Mean nearest-neighbour distance of LaAl2 (cubic Laves) as a function of pressure

Below, the pressure is varied for LaAl2 (cubic Laves) until its mean nearest-neighbour distance lies within 0.004 Å of 2.951 Å. The calculations were done in UPET 0.3.1 with PET-OMAD-S. Keep in mind that runs exist for 0, 1.5, 3, 4.5 and 6 GPa only.

Starting at 1.5 GPa, we obtain 2.979 Å. The value so far is too high. Since pressure usually brings the atoms closer together, the next run moves to 4.5 GPa, which gives 2.939 Å. A linear estimate from the last two runs puts the target near 3.6 GPa. We use the closest available setting, 3 GPa, and get 2.958 Å. The search ends without a match. Between 3 GPa and 4.5 GPa the result crosses 2.951 Å, yet both miss the tolerance. 3 GPa comes closest, giving 2.958 Å. By linear interpolation, the target would be reached near 3.6 GPa.